We want to find the biaxial strain in the (0001) plane at which the minimum direct gap of Al3AsP2 (P3m1) reaches 2.10 eV, within 0.01 eV. We answer this with calculations using PBEsol in VASP. The runs are limited to -3.6, -2.4, -1.2 and 0 %.

We begin with a run at 0 %. It gives 2.35 eV.

The search started at one end of the range, and the result was too high. That leaves only the settings on one side. I chose -1.2 % for the next run. The result was 2.33 eV.

The last step went the right way, but not far enough. So we go further, to -3.6 %. This gives 2.10 eV.

That is close enough to the target of 2.10 eV. The search stops here.